**Finding the share of Br replaced by Cl that gives AgBr (zinc blende) a set lattice parameter a**

The share of Br replaced by Cl is sought at which the lattice parameter a of AgBr (zinc blende) comes to 6.12 Å (tolerance 0.01 Å). Method: r2SCAN in the unnamed plane-wave code. The available settings are 0, 25, 50, 75 and 100 %, and no others.

A first run at 100 % yields 5.99 Å. With the extreme setting the value is too low, which leaves settings on one side only. 50 % comes next and gives 6.12 Å. The target of 6.12 Å is met within the tolerance, and the search stops here.